Which of 14 crystals that contain carbon has an elastic constant C44 of 38 GPa, within 7 GPa? We calculate the elastic constant C44 for one candidate at a time, with MACE-MPA-0 in MACE. Below is the volume per atom of each candidate, as found in earlier calculations.

| candidate | structure | volume per atom (Å³) |
|---|---|---|
| Si20SnC3 | P3m1 | 18.431 |
| MoSi4C5 | P3m1 | 10.967 |
| Ta3NbC4 | Pm-3m | 11.243 |
| Hf3TaC4 | Pm-3m | 12.159 |
| GeSn2C | P-4m2 | 22.251 |
| NaC | I4_1/acd | 17.993 |
| ScCo3C | Pm-3m | 10.897 |
| Mn6InGeC2 | P4/mmm | 12.065 |
| TaW2Mo3C6 | P3m1 | 10.489 |
| Ge2Sn5C3 | R3m | 21.212 |
| ErNbC2 | R-3m | 13.118 |
| Nb5C6 | P6_3/mcm | 12.130 |
| LaB5C | P4mm | 9.909 |
| TaV3C4 | Pm-3m | 9.622 |

Among crystals that contain carbon, a larger volume per atom mostly goes with a lower elastic constant C44. Earlier results show this. It guides our choice.

We start with MoSi4C5. The result is 100 GPa. Too high. We need a larger volume per atom, so we take ErNbC2 (13.118 Å³). It gives 138 GPa. This goes against our guide. The result for ErNbC2 is further from the target. Clearly the volume per atom does not decide everything. The search goes on. The next candidate is Ge2Sn5C3, selected for its larger volume per atom of 21.212 Å³, since the previous value was too high. Its result is 6 GPa. A linear estimate through the two most recent results gives a volume per atom of about 19.250 Å³. Of the candidates still available, Si20SnC3 lies nearest at 18.431 Å³, and its result is 33 GPa. With this crystal the search is complete.